Which of the crystals of space group Cmc2_1 reaches a target band gap

Among 9 crystals of space group Cmc2_1, we look for one with a band gap of 1.54 eV, within 0.10 eV, calculating each candidate separately with PBE in Quantum ESPRESSO 7.5.

The volume per atom of each candidate is known from earlier calculations and is listed below.

```
candidate  volume per atom (Å³)
Cs2PbO3                    23.6
MoP2                       14.8
ZrGeTe4                    32.0
GaIn2N3                    14.5
Sc2ZrHfO7                  13.3
Al2GaN3                    11.0
Rb2S3                      32.1
PdBi                       21.9
TaAlO4                     12.3
```

For crystals of space group Cmc2_1, earlier results suggest that the volume per atom and the band gap tend to move in opposite directions. Candidates with a larger volume per atom are therefore expected to have a smaller band gap.

1. The first candidate is Rb2S3, and its band gap comes out as 1.30 eV.
2. This is too low, so a crystal with a smaller volume per atom is tried next: ZrGeTe4, whose volume per atom is 32.0 Å³. It gives 0.39 eV.
3. The result for ZrGeTe4 moved away from the target, against the rule of thumb, so the volume per atom does not account for everything. The search goes on. Since the value is too low, we turn to Cs2PbO3, with a smaller volume per atom of 23.6 Å³. The result is 1.48 eV.

This is the crystal that was sought, and no further candidates need to be checked.